### Setting the share of Ge replaced by Si to reach a target mean nearest-neighbour distance in Ge (diamond)

This section finds the share of Ge replaced by Si that gives Ge (diamond) a mean nearest-neighbour distance of 2.376 Å, within 0.004 Å. All runs used MACE-MPA-0 as implemented in MACE 0.3.16. Only 0, 25, 62.5, 87.5 and 100 % are available as settings for the runs.

The run at 62.5 % gives 2.391 Å. The value exceeds the target. A second run at 100 % gives 2.367 Å.

A straight line through the last two runs reaches the target at about 86 %. The nearest available setting is 87.5 %, which gives 2.376 Å. The target was 2.376 Å, and this result is within the tolerance. The search ended after three runs.